Search among films that contain calcium for a given surface energy

Which of 11 films that contain calcium has a surface energy of 0.987 J/m², within 0.020 J/m²? This was determined by calculating the surface energy of one candidate at a time in MACE 0.3.16 with MACE-MPA-0. Values of mean nearest-neighbour distance known from earlier calculations are listed below for each candidate:

| candidate | crystal structure | film | mean nearest-neighbour distance (Å) |
|---|---|---|---|
| CaPd2As2(100) | I4/mmm | 8.6 Å | 2.6161 |
| Ca2CuO3(010) | Immm | 3.8 Å | 2.0412 |
| CaCu2S2(11-20) | P-3m1 | 7.7 Å | 2.4091 |
| SrCa2BiP(110) | P4/mmm | 12.3 Å | 2.9103 |
| CaGeBP(100) | P4/nmm | 10.0 Å | 2.1935 |
| CaZn2SbAs(11-20) | P3m1 | 8.5 Å | 2.6746 |
| CaAl2Si2(11-20) | P-3m1 | 4.1 Å | 2.5960 |
| Ca4Sb2Se(11-20) | P-6m2 | 7.4 Å | 2.9476 |
| CaMg2Bi2(0001) | P-3m1 | 15.2 Å | 2.9667 |
| CaCuSb(11-20) | P6_3/mmc | 6.6 Å | 2.7391 |
| CaCoNiAs2(100) | I-4m2 | 6.0 Å | 2.4295 |

Previous results on films that contain calcium were used as a guide. For these, a larger mean nearest-neighbour distance has mostly been accompanied by a lower surface energy.

The search begins with CaCu2S2(11-20). Its surface energy comes out as 0.528 J/m². Too low a value is obtained, so the search moves to a smaller mean nearest-neighbour distance. Ca2CuO3(010), at 2.0412 Å, gives 0.977 J/m². This crystal is thus the one that was sought, found after two runs.